Using the unnamed code with PBEsol, we screen 14 crystals that contain caesium one by one for a volume per atom of 37.42 Å³ within 1.00 Å³. The mean atomic mass, already known, is listed for each candidate:

```
candidate	structure	mean atomic mass (u)
Cs2PtClF5	I4mm	65.7
CsVBr3	P6_3/mmc	84.7
CsBe2BO3F2	R32	27.5
Cs2GePbBr6	Fm-3m	102.5
Cs2HfI6	Fm-3m	134.0
Cs2PbO3	Cmcm	86.8
CsCN	Amm2	53.0
CsInS2	I4/mcm	78.0
Cs5RbO6	Imm2	70.5
CsCdF3	cubic perovskite	60.5
Cs2WBr3Cl3	R-3m	88.4
Cs4PdPt	R-3m	138.9
Cs2PbS3	Cmcm	94.9
Cs2NaYBr6	Fm-3m	85.7
```

Among crystals that contain caesium, a higher mean atomic mass has mostly gone with a larger volume per atom in earlier results, and this guides the search.

We start with Cs2PbS3, whose volume per atom comes out as 34.52 Å³.

To raise the result, the next candidate has a higher mean atomic mass: Cs2GePbBr6 at 102.5 u, yielding 36.39 Å³.

Since the value lies below the target, we turn to Cs2HfI6, whose mean atomic mass is higher at 134.0 u. It gives 42.50 Å³.

The search ends without a match. The results so far and the guiding rule place the wanted mean atomic mass between 102.5 u and 134.0 u, but no untried candidate falls in this interval. The closest result is that of Cs2GePbBr6, at 36.39 Å³.